One candidate at a time, optB88-vdW calculations in SIESTA are used to find which of 9 crystals that contain zinc reaches a band gap of 2.1 eV, to within 0.1 eV. Geometries: relaxed earlier with r2SCAN. Candidates and their mean atomic masses, known in advance:

```json
[
  {"candidate": "InGaZnO4 (R3m)", "mean atomic mass (u)": 44.8},
  {"candidate": "MgZnO2 (R-3m)", "mean atomic mass (u)": 30.4},
  {"candidate": "ZnS (rock salt)", "mean atomic mass (u)": 48.7},
  {"candidate": "MgZnO2 (Imma)", "mean atomic mass (u)": 30.4},
  {"candidate": "Cu2ZnSnSe4 (I-4)", "mean atomic mass (u)": 78.4},
  {"candidate": "ZnCd5S6 (P3m1)", "mean atomic mass (u)": 68.3},
  {"candidate": "ZnCd5Te6 (P3m1)", "mean atomic mass (u)": 116.1},
  {"candidate": "Mg2Zn2SeS3 (P3m1)", "mean atomic mass (u)": 44.3},
  {"candidate": "ZnCd5Se6 (P3m1)", "mean atomic mass (u)": 91.8}
]
```

In earlier results for crystals that contain zinc, the band gap is mostly smaller where the mean atomic mass is higher. This was taken as a guide for the search among crystals that contain zinc.

1. ZnCd5S6 is calculated first: 1.2 eV.
2. Too low. Next is Mg2Zn2SeS3, whose mean atomic mass is lower (44.3 u). Result: 2.1 eV.

This result meets the target of 2.1 eV, so the crystal sought has been found, after two runs.